I look for the pressure that gives Ba2ZrTiO6 (Pmm2) a volume per atom of 13.556 Å³, within 0.050 Å³. Method: PBE, run in VASP 6.6.1. My choice is limited to 0, 3, 6, 9 and 12 GPa.

At 0 GPa the result is 14.376 Å³. So far the result is too high. I know that pressure lowers the volume per atom. That points to 6 GPa, and there I got 13.798 Å³. Drawing a straight line through the last two results, I expect the target at about 8.5 GPa. At 9 GPa, the nearest setting, the result is 13.556 Å³. Done. 9 GPa gives 13.556 Å³, close enough to 13.556 Å³.